We want a mean nearest-neighbour distance of 2.666 Å for RuTe2 (Pnnm), within 0.001 Å. The setting to change is the strain along [100] under uniaxial stress. All runs are PBE calculations in Quantum ESPRESSO. The available settings are 0, +1.2, +2.4 and +3.6 %. Runs at any other setting are not possible.

Our first calculation is at +3.6 %. It yields 2.669 Å.

So far the result is too high. Because stretching a crystal usually moves its atoms apart, the next setting is +2.4 %. It gives 2.666 Å.

The value matches 2.666 Å within the tolerance, and no further run is needed.